Here we go through 12 crystals that contain zirconium, calculating the density of states near the Fermi level of one at a time with PBEsol in Quantum ESPRESSO, until one reaches 0.41 states/eV per atom within 0.01 states/eV per atom.

The volume per atom of each candidate is known from previous calculations and is given in the table.

| candidate | volume per atom (Å³) |
|---|---|
| Zr2Hf3CN4 (Immm) | 11.72 |
| ZrWMo2N4 (P-3m1) | 10.31 |
| Zr2NbCN2 (Pm) | 12.51 |
| ZrInAu2 (Heusler) | 18.90 |
| Zr4CN3 (Cmmm) | 12.03 |
| ZrS (P4/nmm) | 17.27 |
| ZrHfRu2Sb2 (R3m) | 20.44 |
| ZrZn3 (P6_3/mmc) | 15.59 |
| ZrHf3N4 (C2/m) | 11.48 |
| Zr2PC (R-3m) | 15.23 |
| ZrNbSi (P3m1) | 18.84 |
| ZrHf2NiSi4 (Pm) | 15.92 |

Earlier work on crystals that contain zirconium shows that their densities of states near the Fermi level mostly grow with their volumes per atom, so the volume per atom of a candidate is a fair guide to its density of states near the Fermi level.

1. We start with ZrNbSi, which gives 0.64 states/eV per atom.
2. Since the value is too high, we move to ZrHf2NiSi4, which has a smaller volume per atom (15.92 Å³). The result is 0.49 states/eV per atom.
3. From the last two results, a linear estimate suggests a volume per atom of about 14.36 Å³. We take Zr2PC, the nearest remaining crystal at 15.23 Å³, and get 0.34 states/eV per atom.
4. A straight line through the last two results puts the target at a volume per atom of about 15.55 Å³. Of the crystals left, ZrZn3 comes nearest, at 15.59 Å³, and gives 0.41 states/eV per atom.

This is the crystal we were after, which ends the search after four runs.